**Setting the biaxial strain in the (11-20) plane to reach a target volume per atom in Y2Sc2InN5 (R3m)**

Using PBE in VASP, we searched for the biaxial strain in the (11-20) plane at which Y2Sc2InN5 (R3m) has a volume per atom of 12.311 Å³, within 0.040 Å³. Only -4.5, -3, -1.5 and 0 % are available as settings for the runs.

The run at 0 % gives 13.100 Å³. The current result is too high. Because stretching a crystal usually gives it more volume, the search moved to -1.5 %, which gave 12.821 Å³. The linear estimate is -4.2 %. The nearest setting we can use is -4.5 %. It gives 12.298 Å³. This is within the tolerance, and the search ends.